The aim of this search is to identify, among 11 crystals of space group P-4m2, one whose Young's modulus equals 54.03 GPa to within 8.00 GPa. Each candidate was calculated individually with VASP at the PBEsol level. Each candidate's mean nearest-neighbour distance is already known from earlier calculations, and the values are tabulated as follows.

| candidate | mean nearest-neighbour distance (Å) |
|---|---|
| SiSnC2 | 1.98 |
| MgCd3S4 | 2.50 |
| Ca2CdSe2F2 | 2.47 |
| HfNbO4 | 2.05 |
| Na3Ag3I2O2 | 2.45 |
| TiSi3C4 | 1.91 |
| Si5Ge3 | 2.38 |
| KMgScN2 | 2.30 |
| InNiSb2 | 2.54 |
| NbSiC2 | 1.96 |
| Ga3CuP2Te2 | 2.43 |

Among crystals of space group P-4m2, a larger mean nearest-neighbour distance has in earlier results mostly gone with a lower Young's modulus. The selection of candidates was guided accordingly. The first candidate is InNiSb2, for which the Young's modulus comes out at 21.21 GPa. As the result falls short of the target, we turned to Ca2CdSe2F2, whose mean nearest-neighbour distance is smaller (2.47 Å). The calculated value is 75.58 GPa. The last two results, connected by a straight line, point to a mean nearest-neighbour distance of around 2.50 Å. Of those remaining, MgCd3S4 lies nearest at 2.50 Å and yields 47.83 GPa. This is the crystal sought, identified after three runs.